Search among crystals of space group Fm-3m for a specified value of the effective electron mass

An effective electron mass of 0.14 mₑ, within 0.02 mₑ, is sought among 13 crystals of space group Fm-3m. For this purpose, the candidates are calculated individually with GPAW 26.7.0 at the r2SCAN level.

The candidates are listed below together with their band gap, taken from earlier calculations.

```
candidate   band gap (eV)
Cs2AgSbBr6           1.11
RbKMg2F6             8.28
Na3TlF6              4.20
Rb2InAgCl6           1.52
ZrTiPb2O6            2.75
K3Sb                 1.37
Ag2PtCl6             1.65
Na3InF6              5.70
Na3GaF6              6.41
Cs2AgBiCl6           2.15
Cs2NaBiI6            2.55
Rb3Sb                1.05
Rb2TeBr6             2.14
```

Among crystals of space group Fm-3m, earlier results indicate that the effective electron mass is mostly larger where the band gap is larger. This trend was used in selecting candidates.

1. The first candidate is Cs2AgSbBr6, for which an effective electron mass of 0.28 mₑ is obtained.
2. This result is too high, so a crystal with a smaller band gap is taken next: Rb3Sb, with a band gap of 1.05 eV. It gives 0.15 mₑ.

This crystal is thus the one sought, and no further candidates were calculated. In total, two runs were made.